# The elastic constant C11 of crystals that contain magnesium and the search for a given value

Which of 13 crystals that contain magnesium has an elastic constant C11 of 58.9 GPa, within 9.0 GPa? To find out, I calculated the elastic constant C11 of the candidates one at a time with PBEsol in VASP. As a starting point, here are the formation energies of the candidates from earlier calculations.

```
candidate   structure  formation energy (eV/atom)
Mg3Al2O6          R3m                       −2.84
MgZnAl4O8       F-43m                       −2.92
MgBeHg2Te4       P3m1                       −0.28
MgTiN2          I-42d                       −1.34
LaMg2Te3F       P-6m2                       −1.66
MgPb2SeS2      I4/mmm                       −0.77
YMgNO          P4/mmm                       −2.20
CaMg2PN        P4/mmm                       −0.89
MgSnSeC           R3m                        0.40
MgHgTeSe         P3m1                       −0.53
La2MgSiO6         R-3                       −3.31
MgPbO3            R3c                       −1.71
Mg3BiH3         Pm-3m                        0.33
```

In earlier results for crystals that contain magnesium, the formation energies and elastic constants C11 mostly move in opposite directions, a higher formation energy going with a lower elastic constant C11. I used this when choosing among the candidates.

For MgPb2SeS2, the first candidate, the result was 97.9 GPa. To bring the value down, the next crystal needed a higher formation energy. I took MgBeHg2Te4, with −0.28 eV/atom, and the result was 59.9 GPa. This crystal is therefore the one sought, found after two runs.